Films that contain indium: selection by band gap

Goal: among 12 films that contain indium, find one with a band gap of 1.084 eV, within 0.060 eV. Band gap is calculated one candidate at a time with PBE in the unnamed code.

Mean nearest-neighbour distance of the candidates, from earlier calculations:

```
candidate          crystal structure                    film  mean nearest-neighbour distance (Å)
AlGaInBSb4(010)                   Cm                  10.7 Å                                2.499
Ga2InTe3(001)                      –  9 Å, Ga at the surface                                2.914
AlIn6(001)                      C2/m                   9.4 Å                                3.178
In2PN(11-20)                    P3m1                   9.7 Å                                2.247
InB3Sb2P2(11-20)                 R3m                   5.6 Å                                2.121
MgIn3(100)                    I4/mmm                   6.9 Å                                3.235
YInB2N4(010)                      Cm                   7.2 Å                                1.660
In2MoO6(001)                P4_2/mnm                  19.3 Å                                1.978
Al2In2CoAu(11-20)               R-3m                   4.2 Å                                2.556
Sc2InN3(010)                    Immm                   4.6 Å                                2.201
AlGa4InN6(010)                    Cm                  14.7 Å                                1.932
In5AsN4(100)                    Imm2                   7.3 Å                                2.186
```

Guide for the selection: in earlier results for films that contain indium, mean nearest-neighbour distances and band gaps mostly move in opposite directions.

The first crystal calculated is AlGaInBSb4(010), with a band gap of 0.578 eV. This lies below the target. A crystal with a smaller mean nearest-neighbour distance is tried next: InB3Sb2P2(11-20), at 2.121 Å. The result is 0.000 eV. InB3Sb2P2(11-20) breaks the rule of thumb. Other factors besides mean nearest-neighbour distance matter here. Result too low. Next candidate YInB2N4(010), mean nearest-neighbour distance 1.660 Å, smaller than before. Result 1.137 eV. Target met. This crystal ends the search after three runs.